Finding the pressure at which Ti2O (CdI2 type) reaches a wanted Fermi velocity

At which pressure does the Fermi velocity of Ti2O (CdI2 type) reach 4.161 ×10⁵ m/s, within 0.005 ×10⁵ m/s? We answer this with LAK calculations in VASP. Runs can be performed at 0, 2, 4 and 6 GPa, but not at any intermediate setting.

The first calculation, at 2 GPa, yields 4.195 ×10⁵ m/s.

Too high so far. To see which way to move, we add a run at 4 GPa, giving 4.226 ×10⁵ m/s.

A linear estimate from the last two results points to about -0.2 GPa, so we run at 0 GPa and obtain 4.162 ×10⁵ m/s.

This meets the target: at 0 GPa, the result is 4.162 ×10⁵ m/s, after three runs.